My goal was a density of 6.79 g/cm³ for BaGaAg2 (R-3m), within 0.01 g/cm³, by adjusting the biaxial strain in the (0001) plane. I did the calculations in GPAW at the PBEsol level. Any run I do has to be at one of 0, +0.5, +1 and +1.5 %, as no other settings are possible.

At 0 %, the first result was 6.83 g/cm³.

The last result was too high, and since stretching a crystal usually lowers its density, +0.5 % was the sensible next setting. That run gave 6.79 g/cm³.

This meets the target of 6.79 g/cm³ within the tolerance, and I ended the search after two runs.